# Tuning the density of TaN (WC type) by share of Ta replaced by Nb

At which share of Ta replaced by Nb does the density of TaN (WC type) reach 10.52 g/cm³, within 0.30 g/cm³? This was determined by PBE calculations in the unnamed plane-wave code. The setting may take the values 0, 33.3, 66.7 and 100 % and no others.

Starting at 0 %, the calculation returns 14.82 g/cm³.

With the first run at the outermost setting and its value too high, only settings on the opposite side are left to consider. The next run, at 33.3 %, gives 12.58 g/cm³.

According to a straight line through the last two values, the target should be met at roughly 64 %. The run at 66.7 %, the nearest setting available, gives 10.34 g/cm³.

The tolerance is satisfied with this run, which concludes the search after three runs.

For reference, the runs are summarised below in the order of their execution.

```json
[
  {"share replaced (%)": 0, "density (g/cm³)": 14.82},
  {"share replaced (%)": 33.3, "density (g/cm³)": 12.58},
  {"share replaced (%)": 66.7, "density (g/cm³)": 10.34}
]
```